Target: a volume per atom of 11.66 Å³ for HgSiO3 (C2/m), within 0.04 Å³. The pressure is varied. Runs use PBE in GPAW. Runs are available only at 0, 2, 4 and 6 GPa.

Starting at 0 GPa gives 12.22 Å³. The value so far is too high. Since pressure lowers the volume per atom, the next setting is 2 GPa. It gives 11.93 Å³.

A straight line through the two latest runs meets the target at about 3.9 GPa. At 4 GPa, the nearest setting, the run gives 11.68 Å³. This is within the tolerance. The search ends.